The search looked for a Young's modulus of 14.36 GPa, within 2.00 GPa, among 10 crystals that contain zinc. Each candidate was calculated in turn in VASP 6.6.1 at the PBEsol level. Below, each candidate is listed with its mean nearest-neighbour distance, taken from earlier calculations.

```json
[
  {"candidate": "ZnGaInSe4", "structure": "I-4", "mean nearest-neighbour distance (Å)": 2.46},
  {"candidate": "Na4Mg3ZnAs4", "structure": "I-42m", "mean nearest-neighbour distance (Å)": 2.75},
  {"candidate": "MgZnS2", "structure": "P-4m2", "mean nearest-neighbour distance (Å)": 2.36},
  {"candidate": "Zn2Cd2SeS3", "structure": "Fmm2", "mean nearest-neighbour distance (Å)": 2.40},
  {"candidate": "ZnCd2Te3", "structure": "P3m1", "mean nearest-neighbour distance (Å)": 2.72},
  {"candidate": "ZnBe3Cd2Te3Se3", "structure": "P31m", "mean nearest-neighbour distance (Å)": 2.36},
  {"candidate": "Zn6P3I2Br", "structure": "P31m", "mean nearest-neighbour distance (Å)": 2.38},
  {"candidate": "ZnTlF3", "structure": "cubic perovskite", "mean nearest-neighbour distance (Å)": 2.23},
  {"candidate": "CaZnO2", "structure": "P4/mmm", "mean nearest-neighbour distance (Å)": 2.26},
  {"candidate": "Na2ZnGe", "structure": "F-43m", "mean nearest-neighbour distance (Å)": 2.91}
]
```

For crystals that contain zinc, earlier results indicated that the Young's modulus was mostly lower where the mean nearest-neighbour distance was larger. This rule guided the search.

For the first candidate, ZnGaInSe4, the result was 55.09 GPa. The value lay above the target, so Na4Mg3ZnAs4, with a larger mean nearest-neighbour distance (2.75 Å), followed. It gave 55.04 GPa. A candidate with a larger mean nearest-neighbour distance was needed because the result was too high. Na2ZnGe, with 2.91 Å, gave 15.09 GPa. The search ended here, since this was the crystal that had been sought.